Search for the biaxial strain in the (010) plane at which Al2GaInN4 (Pm) reaches a target in-plane stress

At which biaxial strain in the (010) plane does the in-plane stress of Al2GaInN4 (Pm) reach 5.895 GPa, within 0.800 GPa? Calculations with PBEsol in VASP 6.6.1 answer this. The settings open to calculation are -2.4, -1.2, +1.2 and +2.4 %, and no others.

A first run at -2.4 % yields -8.501 GPa. The value so far is too low. Since more stretching needs more tensile stress, the next run uses -1.2 %, which gives -4.296 GPa. The last two runs, joined by a straight line, put the target at about +1.7 %. The run at +1.2 %, nearest available, gives 4.265 GPa. Going further, to +2.4 %, gives 8.403 GPa. No available setting gives 5.895 GPa within the tolerance. It falls between the results for +1.2 % and +2.4 %, and the closer of these is +1.2 %, with 4.265 GPa. Linear interpolation suggests about +1.7 %.